### Dependence of the band gap of Ga2BAs2P (Imm2) on the biaxial strain in the (001) plane

The question is at which biaxial strain in the (001) plane the band gap of Ga2BAs2P (Imm2) reaches 0.245 eV, within 0.005 eV. Calculations with LDA in SIESTA provide the answer. Only the settings 0, +1, +2 and +3 % can be examined, as the runs are restricted to these values.

A first run at 0 % produces 0.345 eV.
With the first run placed at one end of the range of settings and its result too high, the remaining candidates all lay on one side, and the following run, at +2 %, gave 0.277 eV.
A straight line through the last two results reaches the target at about +2.9 %. The nearest available setting is +3 %, which gives 0.246 eV.
This is close enough to the target of 0.245 eV, and the search ended after three runs.